What biaxial strain in the (001) plane gives Si7Sn2C (Cm) the volume per atom we want?

We want the biaxial strain in the (001) plane at which Si7Sn2C (Cm) has a volume per atom of 20.923 Å³, to within 0.070 Å³, and we find it with r2SCAN calculations in VASP 6.6.1. Results can be obtained for -2.4, -1.2, 0, +1.2 and +2.4 % and nothing in between.

We start at 0 % and get 20.126 Å³.

Physics gives a clear hint here, since stretching a crystal usually gives it more volume. As the value so far is too low, the next step is +2.4 %, which yields 20.897 Å³. That is within the tolerance, so the search ends here after two runs.